The electronic permittivity of TiO2 (P4_2/mnm) should come to 7.881, within 0.007. The biaxial strain in the (001) plane that achieves this is sought with revPBE in the unnamed code. At -1, -0.5, 0, +0.5 and +1 % a run is possible, and at no other setting.

Starting at 0 % yields 7.818. The value falls short of the target. To find the direction, a second run is made at -0.5 %. Result: 7.850. A straight line through the last two runs reaches the target near -0.98 %. The nearest available setting is -1 %, which gives 7.881. Close enough to 7.881. The search stops after three runs.